**Crystals that contain palladium screened for a given density**

Among 16 crystals that contain palladium, we looked for a crystal with a density of 7.0 g/cm³, within 0.2 g/cm³. Each candidate was calculated separately with PET-OMat-S in UPET. The following table lists the mean atomic mass, already known for each candidate.

<table>
<tr><th>candidate</th><th>mean atomic mass (u)</th></tr>
<tr><td>CoPd3N (P4/mmm)</td><td>78.4</td></tr>
<tr><td>LiPd (CsCl type)</td><td>56.7</td></tr>
<tr><td>Y2InPdSn4 (P4/mmm)</td><td>109.2</td></tr>
<tr><td>InCoAgPd (P3m1)</td><td>97.0</td></tr>
<tr><td>InPd2Sb (Pmma)</td><td>112.4</td></tr>
<tr><td>Li2Pd (P6/mmm)</td><td>40.1</td></tr>
<tr><td>Fe5Co3Pd2 (P4/mmm)</td><td>66.9</td></tr>
<tr><td>FeNi2Pd (P4/mmm)</td><td>69.9</td></tr>
<tr><td>Co2PdS4 (spinel)</td><td>50.4</td></tr>
<tr><td>TiPd (CsCl type)</td><td>77.1</td></tr>
<tr><td>Mn3PdN (Pm-3m)</td><td>57.0</td></tr>
<tr><td>Fe5Co4Pd (P4/m)</td><td>62.1</td></tr>
<tr><td>Al3Pd2 (P-3m1)</td><td>58.8</td></tr>
<tr><td>Fe6CoPd (Amm2)</td><td>62.6</td></tr>
<tr><td>PdP2 (Pa-3)</td><td>56.1</td></tr>
<tr><td>ScTaPd6 (P4/mmm)</td><td>108.1</td></tr>
</table>

We used a trend seen in earlier results for crystals that contain palladium: a higher mean atomic mass mostly went with a higher density.

We started with Fe6CoPd, which gave 8.5 g/cm³.

Because the last result was too high, Co2PdS4, with a lower mean atomic mass of 50.4 u, was calculated next and gave 5.3 g/cm³.

From the last two results, a linear estimate pointed to a mean atomic mass of about 56.9 u. Among the remaining candidates, Mn3PdN was closest, with 57.0 u, and its result was 7.8 g/cm³.

A straight line through the last two results put the target at a mean atomic mass of about 54.9 u. Of the candidates left, PdP2 came nearest, at 56.1 u, and it gave 5.9 g/cm³.

That was too low, so a crystal with a higher mean atomic mass came next: LiPd, whose mean atomic mass was 56.7 u. It gave 7.0 g/cm³.

That result matched 7.0 g/cm³ within the tolerance, so the search stopped after five runs.